This section looks for one among 9 crystals that contain silicon with a Young's modulus of 206.93 GPa, within 6.00 GPa. Candidates are calculated one at a time with rigid-ion Morse in LAMMPS 22 Jul 2025. For each candidate, the mean nearest-neighbour distance is already known from earlier calculations. The following table gives these values.

```
candidate       structure  mean nearest-neighbour distance (Å)
SnSiO4                 C2                                 1.68
Li2ZrSiO5          P4/nmm                                 1.83
Mg3ZnSi2O8         Pmc2_1                                 1.73
Mn2SiO4            spinel                                 1.80
Mg2Si2GeO8           C2/m                                 1.71
Zn4SiGeO8            P3m1                                 1.77
SnSiO4               Cmmm                                 1.84
Mg2SiSnO6              Cc                                 1.83
MgZn3Si2Ge2O12         P1                                 1.72
```

Earlier work on crystals that contain silicon gives a rule. A larger mean nearest-neighbour distance mostly means a higher Young's modulus. The search follows this rule.

1. First, Mg3ZnSi2O8 is calculated. The result is 143.21 GPa.
2. This falls short of the target. The next crystal, Zn4SiGeO8, has a larger mean nearest-neighbour distance of 1.77 Å. Its result is 99.64 GPa.
3. The result for Zn4SiGeO8 moved away from the target. This goes against the rule of thumb. So the mean nearest-neighbour distance is not all that counts. The search goes on. Under target, so larger mean nearest-neighbour distance next. Candidate SnSiO4 (Cmmm), mean nearest-neighbour distance 1.84 Å. Result: 308.17 GPa.
4. A straight line through the last two results puts the target at a mean nearest-neighbour distance of about 1.81 Å. Of the candidates left, Mn2SiO4 comes nearest, at 1.80 Å. It gives 205.52 GPa.

That matches the target. No further crystal needs to be checked.